For MnPtSn (half-Heusler), the pressure giving a maximum zone-centre phonon frequency without LO shift of 190.02 cm⁻¹ within 2.00 cm⁻¹ is searched for, using PBEsol as implemented in VASP. The settings considered here are restricted to 0, 3, 6 and 12 GPa.

Starting at 12 GPa, the calculation gives 214.92 cm⁻¹. The first calculation used the setting at one end of the range and gave a value above the target. The search was accordingly restricted to the remaining side, where 6 GPa yielded 200.18 cm⁻¹. From a straight line through the two most recent results, the target is expected at about 1.9 GPa. The run is made at 3 GPa, the nearest available setting, and gives 190.84 cm⁻¹. With this value, the target of 190.02 cm⁻¹ is met within the tolerance, so the search was ended after three runs.